Finding the share of In replaced by Ga at which In2AsN (Pmn2_1) reaches a target lattice parameter c

Finding the share of In replaced by Ga at which the lattice parameter c of In2AsN (Pmn2_1) is 6.129 Å, within 0.003 Å, took several PBE calculations in Quantum ESPRESSO, which I describe below. Runs are possible only at 0, 25, 50, 75 and 100 %, so that is the set of settings to choose from.

The first run, at 100 %, gave 5.883 Å. With the first run at the very end of the range and its value too low, there was just one direction left to go. 50 % came next and gave 6.127 Å. Since this lies within the tolerance, the search was complete after two runs.